Target minimum direct gap for GaB7N8 (Imm2), varying the pressure

Goal: find the pressure at which the minimum direct gap of GaB7N8 (Imm2) reaches 2.17 eV, within 0.01 eV. Calculations with r2SCAN+D4 in VASP answer this. Possible settings: 0, 0.5, 1 and 1.5 GPa only.

First run at 0 GPa gives 2.21 eV. Result too high at the extreme setting used first. Only one side is left to try, starting with 0.5 GPa: 2.17 eV. The search ends with this run, as the result lies within the tolerance.